The aim is to find the strain along [0001] under uniaxial stress at which the band gap of Ga3AlN4 (P3m1) reaches 2.25 eV, within 0.01 eV. Calculations with WC in ABINIT are used to answer this. Before these calculations, all structures had been relaxed using PBEsol. Because the runs were restricted to -1.6, -0.8, 0, +0.8 and +1.6 %, intermediate settings are not considered here.

The search begins at -1.6 %, where the result is 2.42 eV. Because the opening run at the extreme end of the range already produced a value above the target, the search could move in one direction only. At 0 % the result was 2.32 eV. According to a linear estimate from the last two runs, the target lies at about +1.12 %. A run at the nearest available setting, +0.8 %, gives 2.25 eV. In total three runs were needed, as this result falls within the tolerance.